At which biaxial strain in the (0001) plane does the minimum direct gap of MgZnO2 (P3m1) reach 3.438 eV, within 0.005 eV? Calculations with G0W0@PBE in ABINIT 10.8.3 answer this question. The crystal structures were relaxed with PBEsol before these calculations. Calculations can only be run at -1.5, 0, +1.5 and +3 %.

A first run at 0 % results in 3.411 eV. One run leaves the direction open, and the value is too low. The second run, at +1.5 %, gives 3.382 eV. A straight line through the last two runs reaches the target at about −1.4 %. The nearest available setting is −1.5 %, which gives 3.438 eV. That is close enough to 3.438 eV, so the search stops after three runs.